## Searching crystals of space group Pmn2_1 for a target mean nearest-neighbour distance

The aim is to find, among 10 crystals of space group Pmn2_1, one whose mean nearest-neighbour distance is 2.2175 Å within 0.0100 Å. Candidates are done one at a time, with PBEsol in GPAW 26.7.0. Known beforehand is the mean atomic mass of every candidate:

```json
[
  {"candidate": "FePI", "mean atomic mass (u)": 71},
  {"candidate": "Zr2SiPb", "mean atomic mass (u)": 104},
  {"candidate": "NiPdGe2", "mean atomic mass (u)": 78},
  {"candidate": "OsTeSe", "mean atomic mass (u)": 132},
  {"candidate": "GaAgHg2S4", "mean atomic mass (u)": 88},
  {"candidate": "NbTeO", "mean atomic mass (u)": 79},
  {"candidate": "CoPdB2", "mean atomic mass (u)": 47},
  {"candidate": "Co2W2BP", "mean atomic mass (u)": 88},
  {"candidate": "FeCuSi2", "mean atomic mass (u)": 44},
  {"candidate": "Ag3PS4", "mean atomic mass (u)": 60}
]
```

Among crystals of space group Pmn2_1, those with a higher mean atomic mass mostly have a larger mean nearest-neighbour distance. Earlier results show this. The search uses it.

The search starts with NiPdGe2, whose mean nearest-neighbour distance is 2.4056 Å.

Since this exceeds the target, the search moves to a lower mean atomic mass. CoPdB2 has 47 u and gives 1.9758 Å.

The linear estimate from the last two results is a mean atomic mass of about 64 u. Among the remaining candidates, Ag3PS4 is nearest, with 60 u. The result is 2.2240 Å.

This crystal meets the target of 2.2175 Å. The search stops here.